Screening crystals that contain arsenic for a given elastic constant C11

The aim was to find, among 13 crystals that contain arsenic, a crystal whose elastic constant C11 is 73.9 GPa to within 6.0 GPa. Each candidate was calculated separately using PBE in the unnamed code. The mean nearest-neighbour distance of each candidate is known from earlier calculations and is listed below.

```
candidate,structure,mean nearest-neighbour distance (Å)
Sn3As4,P6_3/m,2.675
Cs5Ca2As3,I4/mmm,3.504
Al4In4SbAs3P4,R3m,2.465
In2SbAs,R3m,2.742
LiZnFe2As2,P4mm,2.418
La2AsClF2,P4mm,2.697
InBAsP,P-4m2,2.273
CsAu3AsCl,P3m1,2.664
GaIn4As5,I-4m2,2.630
AlIn2AsP2,P3m1,2.499
CaZnAsI,R3m,2.789
Na2TaAsO6,R-3,1.974
Al2AsP,P3m1,2.412
```

For crystals that contain arsenic, previous results indicate that the mean nearest-neighbour distance and the elastic constant C11 tend to move in opposite directions: where the mean nearest-neighbour distance is larger, the elastic constant C11 is mostly lower. This informs the order of candidates. The calculation for Cs5Ca2As3, the first candidate, gives 31.6 GPa. That is too low, so the next candidate should have a smaller mean nearest-neighbour distance: CaZnAsI, at 2.789 Å. It gave 76.7 GPa. This crystal is accordingly the one that was being looked for, and no further candidates need to be examined.